# Biaxial strain in the (001) plane required for a specified volume per atom in Ni4SiGe3 (Pm)

At which biaxial strain in the (001) plane does the volume per atom of Ni4SiGe3 (Pm) come to 13.055 Å³, within 0.020 Å³? Calculations with r2SCAN in VASP 6.6.1 answer this. Runs are available only at the following settings: -2, -1, 0, +1 and +2 %.

The search starts at 0 %, which gives 12.943 Å³.

Value so far: too low. Known behaviour: stretching a crystal usually gives it more volume. Next setting: +1 %, result 13.064 Å³.

The target of 13.055 Å³ is met within tolerance, and the search stops here.